Determination of the pressure that yields a target mean nearest-neighbour distance in GaAlAs2 (R3m)

At which pressure does the mean nearest-neighbour distance of GaAlAs2 (R3m) attain 2.4406 Å, within a tolerance of 0.0010 Å? This question is addressed by r2SCAN calculations in GPAW. Runs could be performed exclusively at 0, 0.5, 1, 1.5 and 2 GPa, and no intermediate settings were considered.

A first calculation is made at 0 GPa, giving 2.4588 Å.

The value obtained so far is too high. Since pressure usually brings the atoms closer together, the next run used 0.5 GPa, which gave 2.4535 Å.

From a linear estimate through the last two points, the target is expected near 1.72 GPa. We therefore run at 1.5 GPa, the closest available setting, and obtain 2.4432 Å.

Moving further in the same direction, a run at 2 GPa is performed, giving 2.4383 Å.

Although 1.5 GPa and 2 GPa are neighbouring settings whose results enclose the target of 2.4406 Å, both remain outside the tolerance. The search therefore ends without a match. The closest result, 2.4383 Å, belongs to 2 GPa, and interpolation suggests that the target would be reached at about 1.77 GPa.